Determination of the biaxial strain in the (0001) plane at which InSe (P-6m2) attains a specified density

The question considered is which biaxial strain in the (0001) plane brings the density of InSe (P-6m2) to 5.608 g/cm³, with a tolerance of 0.010 g/cm³. It is answered by PBE+D3(BJ) calculations in GPAW. The search is restricted to the computed settings, namely -2, -1, 0, +1 and +2 %.

The search begins at 0 %, where the result is 5.543 g/cm³. As stretching a crystal usually lowers its density, and the value obtained so far was too low, the search continued with −1 %. The result was 5.614 g/cm³. The search therefore ends, having required two runs in total. An interpolation between the runs places the exact value of 5.608 g/cm³ near −0.92 %.